The aim was to find which of 11 crystals of three elements had a band gap of 6.386 eV, within 0.100 eV. The band gap was calculated with WC in SIESTA for one candidate at a time. Before these calculations, the structures were relaxed with PBEsol.

The candidates are listed below together with their mean atomic mass, which was known in advance.

| candidate | mean atomic mass (u) |
|---|---|
| Pt2SiGe (Pmc2_1) | 122.7 |
| SiCO4 (P2_1) | 17.3 |
| AlInO3 (R32) | 38.0 |
| TiPdSi2 (Pmc2_1) | 52.6 |
| ZrTa2C3 (P-3m1) | 81.5 |
| LiBiO3 (R-3c) | 52.8 |
| AlIn5P6 (P-4m2) | 65.6 |
| YNbO4 (P2/c) | 41.0 |
| Sr2MoO4 (I4/mmm) | 47.9 |
| HfPbO3 (P4mm) | 86.7 |
| TiNbSi2 (Cmmm) | 49.2 |

Among crystals of three elements, a higher mean atomic mass had been found mostly to go with a smaller band gap in earlier results. The search made use of this trend.

1. HfPbO3 was calculated first, and its band gap was found to be 2.164 eV.
2. As the value fell short of the target, the next candidate was AlInO3, whose mean atomic mass was lower at 38.0 u. The result was 2.459 eV.
3. To raise the result, a candidate with a lower mean atomic mass was selected, namely SiCO4 (17.3 u). It gave 6.366 eV.

The crystal was therefore the one sought, and the search concluded.